This search looks for the share of P replaced by N that brings the lattice parameter a of AlGa5As3P3 (Pm) to 6.610 Å within 0.030 Å, using the unnamed plane-wave code with PBEsol. Only the following settings are available for runs: 0, 33.3, 66.7 and 100 %.

To begin, we calculate at 66.7 %. The result is 6.425 Å. Too low so far. A second run at 0 % will show which direction to take, and it gives 6.799 Å. A straight line through the last two runs reaches the target at about 34 %. The nearest available setting is 33.3 %, which gives 6.613 Å. This is within the tolerance of the target, so the search stops here.